At what strain along [1-100] under uniaxial stress does PtS2 (CdI2 type) reach a transverse strain of -0.7 %, within 0.1 %? I addressed this with a series of LDA calculations in SIESTA 5.4.2. Calculations can be carried out only at the following settings: -1.6, -0.8, +0.8 and +1.6 %.

The first run, at -1.6 %, gave 0.7 %.

Given that a crystal that is stretched in one direction usually shrinks across it, and that the value so far was too high, the appropriate next setting was +0.8 %. At this setting I found -0.3 %.

The last two runs, joined by a straight line, point to about +1.76 %. At +1.6 %, the closest available setting, I obtained -0.7 %.

The result agrees with the target within the tolerance, and the search was complete after three runs.

For reference, I give every run in the following table, in the order in which it was performed.

```json
[
  {"strain (%)": -1.6, "transverse strain (%)": 0.7},
  {"strain (%)": 0.8, "transverse strain (%)": -0.3},
  {"strain (%)": 1.6, "transverse strain (%)": -0.7}
]
```